**Screening crystals of three elements by density**

We calculate the density of 12 crystals of three elements with r2SCAN in the unnamed code, one candidate at a time, until one comes within 0.4 g/cm³ of 6.1 g/cm³. Each candidate's mean atomic mass is available from the outset and is listed below.

```
candidate                  mean atomic mass (u)
Sr4Hf3O10 (I4/mmm)                         61.5
TiBiO3 (cubic perovskite)                  61.0
TaTeO (Cmmm)                              108.2
MgPd4O8 (R-3m)                             44.5
Y2Ga8Co (P4/mmm)                           72.2
Ta2CN (P-6m2)                              97.0
Mo3As2P (P-62c)                            78.1
LiIr2Si (Heusler)                         104.9
NbV2Si6 (C222)                             40.4
ScNbO4 (P-4m2)                             33.6
Nb3WO8 (Cmmm)                              49.2
Na2CO3 (C2/m)                              17.7
```

In earlier results for crystals of three elements, the density was mostly higher where the mean atomic mass was higher. We use that to pick the next candidate.

1. We start with Nb3WO8, which gives 7.0 g/cm³.
2. Too high, so we pick a candidate with a lower mean atomic mass. MgPd4O8 has 44.5 u and gives 5.9 g/cm³.

That matches 6.1 g/cm³ within the tolerance, so this crystal is the one, found after two runs.